Calculations with PBE in GPAW are carried out at several settings of thickness of a film with (110) faces in order to determine where the mean nearest-neighbour distance of LiPS3 (C2/m) reaches 2.135 Å, within 0.001 Å. The set of admissible settings is restricted to 5.6, 11.3, 16.9 and 22.5 Å.

The search begins at 5.6 Å, where the result is 2.125 Å. With the first run placed at the limit of the range and its value below the target, the choice of direction is fixed. The workflow proceeds to 11.3 Å, for which the result is 2.127 Å.

The last step went in the right direction but not far enough, so the next run is made further on, at 22.5 Å. It gives 2.137 Å. Since the results at 11.3 Å and 22.5 Å bracket the target, a run at the intermediate setting 16.9 Å follows, yielding 2.135 Å. The deviation from 2.135 Å is within the tolerance. The search is therefore complete after four runs.